For ZnBeS2 (P3m1), the biaxial strain in the (0001) plane was sought at which the density equalled 3.25 g/cm³ to within 0.02 g/cm³. All runs used PBE in VASP. Runs were possible only at -3, -1.5, 0, +1.5 and +3 %.

The starting point was 0 %. The result was 3.33 g/cm³. It was known that stretching a crystal usually lowers its density. As the current value was too high, the search moved to +3 %, which gave 3.18 g/cm³.

A straight-line estimate through the last two results gave roughly +1.6 %. Rounded to the nearest available setting, +1.5 %, this yielded 3.25 g/cm³. This was within the tolerance, and the search ended after three runs.